Searching crystals that contain zinc for a target volume per atom

Task: among 12 crystals that contain zinc, find one whose volume per atom is 11.9 Å³, within 0.5 Å³. Candidates are computed one after another. We use MACE-MPA-0 in MACE. We already know the mean atomic mass of every candidate. The table lists these values.

```
candidate           mean atomic mass (u)
ZnAlGaS4 (I-4)                      41.5
Mg4ZnS5 (I4/m)                      32.3
Zn2Al3InO8 (R-3m)                   32.5
ZnNiS4 (P2_1/c)                     42.1
Ti6ZnAlC2 (P4/mmm)                  40.4
Mg3ZnO4 (Pm)                        25.3
Mg3Zn4CdO8 (P3m1)                   35.9
SrZnSO (Cmcm)                       50.3
LaZn2 (P6/mmm)                      89.9
ZnSi2SnO7 (C2)                      32.0
Zn2HgSe2S (Imm2)                    86.9
CaZn5O6 (P31m)                      38.6
```

For crystals that contain zinc, mean atomic masses and volumes per atom mostly rise together in earlier results. So a higher mean atomic mass points to a larger volume per atom. The choice follows this rule. The first candidate is Mg4ZnS5. Its volume per atom comes out as 17.5 Å³. Too high. The next candidate needs a lower mean atomic mass. We take Mg3ZnO4, at 25.3 u. The result is 12.2 Å³. This crystal fits. The search is complete after two runs.